**Finding the strain along [1-100] under uniaxial stress that gives BeCdHgTe3 (P3m1) the wanted transverse strain**

At which strain along [1-100] under uniaxial stress does the transverse strain of BeCdHgTe3 (P3m1) reach -0.22 %, within 0.05 %? We answer this with calculations using PBE in VASP 6.6.1. For this question, the runs are limited to -1.5, -0.75, +0.75 and +1.5 %. Other settings cannot be computed here.

We start at -1.5 % and get 0.47 %. So far the value is too high. Here some physics helps: a crystal that is stretched in one direction usually shrinks across it. Following that, we try -0.75 % and get 0.23 %. Following a straight line through the last two runs, the target should be at about +0.66 %. So we try +0.75 %, the nearest available setting, and get -0.23 %. Good, that lies within the tolerance of the target value. The search ends here.

Here are all the runs from this walkthrough, shown in the order we ran them.

```
strain (%)  transverse strain (%)
-1.5                         0.47
-0.75                        0.23
0.75                        -0.23
```